To find the crystal among 12 crystals that contain silicon whose mean nearest-neighbour distance is 2.17 Å, within 0.04 Å, the candidates were calculated one by one with SevenNet at the SevenNet-0 level. The table below lists the known mean atomic mass of all the candidates.

| candidate | structure | mean atomic mass (u) |
|---|---|---|
| NiPdPt2Si2Ge2 | Pm | 95 |
| SiGeO4 | I-4 | 27 |
| Sr3CaSi8 | R32 | 44 |
| Fe13Si3 | Pm-3m | 51 |
| BaCaSi4 | C222_1 | 48 |
| Ti3SiSe8 | C2/m | 67 |
| TiSiO4 | P2 | 23 |
| HfSi2SnO8 | I-4m2 | 40 |
| SnSiO4 | Fmmm | 35 |
| Si7Sn | I-42m | 39 |
| ZrSi3Ge2C2 | P3m1 | 43 |
| SiC | Pmm2 | 20 |

The choice of candidates was guided by earlier results for crystals that contain silicon, which show that those with a higher mean atomic mass mostly have a larger mean nearest-neighbour distance as well. The search begins with HfSi2SnO8, for which the calculation gives 1.73 Å. Because the last result is too low, Ti3SiSe8 was taken next, as its mean atomic mass of 67 u is higher, and the calculation gives 2.49 Å. According to a straight line through the last two results, a mean atomic mass of about 56 u should meet the target. The closest of the remaining crystals is Fe13Si3, with 51 u, which gives 2.44 Å. As this is too high, a crystal with a lower mean atomic mass was needed, so ZrSi3Ge2C2 (mean atomic mass of 43 u) came next and gave 2.16 Å. This value is sufficiently close to the target, so this crystal is the one the search was aiming for.